### Finding the strain along [100] under uniaxial stress that gives Na5LiF6 (C2/m) a target volume per atom

Using SIESTA at the PBEsol level, we searched for the strain along [100] under uniaxial stress giving Na5LiF6 (C2/m) a volume per atom of 11.72 Å³, within 0.01 Å³. We can carry out calculations at -1.5, -1, -0.5 and 0 %, and at no other settings.

Starting at 0 %, we obtain 11.75 Å³. The value so far is too high. Since stretching a crystal usually gives it more volume, the next run uses -0.5 %, which gives 11.72 Å³. That is within the tolerance of the target, so the search stops here.